Here the question is which of 14 crystals that contain mercury reaches a density of 7.59 g/cm³, within 0.20 g/cm³. The candidates are calculated with PBEsol in Quantum ESPRESSO, one at a time.

The mean atomic mass is already known for every candidate and is listed in the table below.

```
candidate   structure  mean atomic mass (u)
Hg5Te4Se        I-4m2                159.23
K2Hg3Sn2S8         C2                 78.26
Mg2HgPt      P6_3/mmc                111.07
Na2HgO2        I4/mmm                 55.71
Hg2PH             R3m                108.29
Tl2HgBiF6       Fm-3m                 93.23
TiHg           P4/nmm                124.23
Mg2HgTe3         P3m1                105.33
HgS            P3_121                116.33
ZnHg4Te5          R3m                150.57
Hg3PbTe4           Cm                164.92
Cu2HgBr4        I-42m                 92.47
MgHg3Te4        P-43m                142.06
CaLiAlHg        F-43m                 68.65
```

Since earlier results for crystals that contain mercury show that a higher mean atomic mass mostly goes with a higher density, we can use the mean atomic mass to guide the choice.

First we calculate Hg5Te4Se and obtain 7.88 g/cm³. This is above the target. A lower mean atomic mass should help. ZnHg4Te5 has a mean atomic mass of 150.57 u, and its result is 7.49 g/cm³. That is close enough to 7.59 g/cm³, and the search ends with this crystal.